Our goal is an ionisation energy of 7.7 eV, within 0.1 eV, among 12 single layers. We compute the ionisation energy of one candidate after another with HSE06@PBE in GPAW. All structures here are relaxed beforehand with r2SCAN+rVV10. Previous calculations supply the band gap for all candidates, which the table shows.

| candidate | band gap (eV) |
|---|---|
| Ge2Sb2S5 | 0.97 |
| SnSe | 1.55 |
| SiC | 3.38 |
| SnPHO3 | 5.11 |
| Sn2TeSe | 1.27 |
| B2O3 | 7.59 |
| GeSnS3 | 2.69 |
| CdH2O2 | 3.89 |
| W2Te3S | 1.50 |
| PbPTe3 | 1.58 |
| GeSnSeS | 1.39 |
| MoSe2 | 1.94 |

The choice follows a trend seen in earlier results for single layers. Those with a larger band gap mostly have a higher ionisation energy. We start with CdH2O2, whose ionisation energy comes out at 5.7 eV. That is too low, so we turn to a crystal with a larger band gap: B2O3, with 7.59 eV. It gives 8.7 eV. Since the value lies above the target, we move to a smaller band gap and take SnPHO3, at 5.11 eV. It yields 6.8 eV. After three runs, we stop the search. The rule and the results point to a band gap between 5.11 eV and 7.59 eV, and no candidate we have not yet tried lies in that window. SnPHO3 comes closest, with 6.8 eV.